11 films with (110) faces that contain platinum are candidates. Target work function: 4.79 eV, within 0.06 eV. Each is calculated in turn with r2SCAN in VASP 6.6.1.

Earlier calculations give the mean nearest-neighbour distance of each candidate:

\begin{tabular}{lrrr}
\hline
candidate & crystal structure & film & mean nearest-neighbour distance (Å) \\
\hline
LiSc2Pt(110) & Heusler & 6.9 Å & 2.80 \\
YPtBi(110) & half-Heusler & 9.5 Å & 2.80 \\
NiPtSi2(110) & P4mm & 9.2 Å & 2.34 \\
Al2Pt(110) & antifluorite & 12.5 Å & 2.52 \\
AlPt(110) & CsCl type & 8.6 Å & 2.58 \\
PtSn4(110) & Ccce & 11.2 Å & 2.72 \\
Al3NiCuPt(110) & P4mm & 6.3 Å & 2.51 \\
Nb2PtRu(110) & P4/mmm & 8.1 Å & 2.67 \\
LiLu2Pt(110) & Heusler & 4.8 Å & 2.80 \\
MnPt(110) & P4/mmm & 10.1 Å & 2.67 \\
PdPt(110) & P4/mmm & 5.8 Å & 2.72 \\
\hline
\end{tabular}

Among films with (110) faces that contain platinum, a larger mean nearest-neighbour distance has mostly gone with a smaller work function in earlier results. The choice follows this.

1. LiLu2Pt(110) first: 3.40 eV.
2. The value lies below the target, and a candidate with a smaller mean nearest-neighbour distance is taken: Al2Pt(110) (2.52 Å), which gives 4.61 eV.
3. The last two results, joined by a straight line, reach the target at a mean nearest-neighbour distance of approximately 2.48 Å. The next candidate is therefore Al3NiCuPt(110) (2.51 Å), giving 4.75 eV.

It is within tolerance, so this is the crystal sought.